Which of the crystals that contain sulfur comes closest to the wanted maximum zone-centre phonon frequency without LO shift

The goal is a crystal with a maximum zone-centre phonon frequency without LO shift of 349 cm⁻¹, within 7 cm⁻¹, from among 13 crystals that contain sulfur. Each candidate is computed separately using revPBE in SIESTA.

Values of the volume per atom from earlier calculations are given below for all candidates.

```
candidate  structure  volume per atom (Å³)
Pb2SeS          P3m1                 30.38
MgCdSeS         Pmm2                 27.45
TlBiS2          R-3m                 29.09
ZnPbS2          P3m1                 28.53
Hf2SN2      P6_3/mmc                 14.60
CdSnSeS         Pmm2                 33.56
ZrZnCu2S4        I-4                 21.16
CaCdSeS         Pmm2                 31.71
ZnHgS2          P3m1                 24.65
Co2NiS4         C2/m                 14.67
Mg2SeS        Pmn2_1                 26.19
MgZnS2          P3m1                 22.77
KBiS2           R-3m                 29.12
```

Earlier results for crystals that contain sulfur show that those with a larger volume per atom mostly have a lower maximum zone-centre phonon frequency without LO shift. This guides the choice.

Starting with CaCdSeS, the result is 265 cm⁻¹. The result falls short of the target. The next candidate should have a smaller volume per atom, and MgCdSeS, at 27.45 Å³, is chosen. It yields 316 cm⁻¹. Joining the last two results by a straight line gives a volume per atom of about 24.69 Å³ for the target. ZnHgS2, whose volume per atom is 24.65 Å³, is the nearest remaining choice and gives 297 cm⁻¹. The result for ZnHgS2 moved away from the target, against the rule of thumb. The volume per atom is evidently not all that counts. The search continues. A value below the target calls for a smaller volume per atom. The choice is ZrZnCu2S4, whose volume per atom is 21.16 Å³, and its result is 350 cm⁻¹. ZrZnCu2S4 gives 350 cm⁻¹ and satisfies the requirement. In total, four runs were made.